Looking among vanadium-doped crystals that contain carbon for a given change in volume per atom

The question is which of 11 vanadium-doped crystals that contain carbon has a change in volume per atom of -2.15 %, within 0.06 %. We calculate the change in volume per atom one candidate at a time, with PET-MAD-S 1.6 in UPET.

From earlier calculations we already know the distance to the site's neighbours of every candidate. They are collected here.

```
candidate  crystal structure                     defect  mean distance to neighbours (Å)
WSi4C5                   R3m  V-doped, cell of 40 atoms                           1.9961
TaNb2C3                P-3m1  V-doped, cell of 24 atoms                           2.1697
TiSiC2                  P3m1  V-doped, cell of 36 atoms                           1.9212
Ta2C               CdI2 type  V-doped, cell of 27 atoms                           2.1094
TiNbC2                  R-3m  V-doped, cell of 28 atoms                           2.1420
TaSiC2                  P3m1  V-doped, cell of 36 atoms                           2.0066
ZrHf3C4                 Pmmm  V-doped, cell of 32 atoms                           2.2315
Ta3NbC4                Pm-3m  V-doped, cell of 32 atoms                           2.1599
Ti2CN                 P4/mmm  V-doped, cell of 32 atoms                           2.1211
TiTaNb2C2               P3m1  V-doped, cell of 24 atoms                           2.0869
Hf2Ti3CN4               R-3m  V-doped, cell of 40 atoms                           2.1444
```

Earlier results for vanadium-doped crystals that contain carbon show that those with a larger distance to the site's neighbours mostly have a smaller change in volume per atom, and this guides the choice.

The search begins with V-doped TiSiC2, whose change in volume per atom turns out to be -0.77 %. The result exceeds the target. Next comes V-doped Ta2C, with a larger distance to the site's neighbours of 2.1094 Å, and it gives -1.05 %. That is too high, so we turn to a crystal with a larger distance to the site's neighbours: V-doped ZrHf3C4, whose distance to the site's neighbours is 2.2315 Å. It gives -2.11 %. At -2.11 %, V-doped ZrHf3C4 lies within the tolerance, so the search ends after three runs.